## A target Drude plasma energy sought across crystals that contain tantalum

This entry documents a search among 10 crystals that contain tantalum for a Drude plasma energy of 6.800 eV (tolerance 0.200 eV), evaluating candidates individually with PBE in VASP.

For reference, the Fermi velocities of the candidates, taken from earlier calculations, are as follows.

```
candidate  structure  mean Fermi velocity (×10⁵ m/s)
TaCo2Ag       P4/mmm                           4.100
TaMo          P4/nmm                           7.064
TaNbP2          R-3m                           6.147
TaAs2         I4/mmm                           8.829
ZrTaC2          R-3m                           7.187
TiTaMo2      Heusler                           4.855
HfTaC2         P-3m1                           5.990
TaInSe2        P-6m2                           4.628
TaPd          P4/nmm                           4.467
Ta2AlCu         Pmmm                           3.902
```

The search draws on a tendency seen in earlier results for crystals that contain tantalum, where those with a higher Fermi velocity mostly also have a higher Drude plasma energy.

The search starts with TiTaMo2, which gives 7.659 eV. As the result exceeds the target, the next candidate should have a lower Fermi velocity. TaCo2Ag, with 4.100 ×10⁵ m/s, yields 2.586 eV. A linear estimate from the last two results places the target near a Fermi velocity of 4.727 ×10⁵ m/s. The closest remaining candidate is TaInSe2, at 4.628 ×10⁵ m/s, which yields 3.501 eV. The search ended without a match. Taken together, the results so far and the search rule place the wanted crystal at a Fermi velocity between 4.628 ×10⁵ m/s and 4.855 ×10⁵ m/s, but none of the untried candidates falls in that range. The closest result was that of TiTaMo2, at 7.659 eV.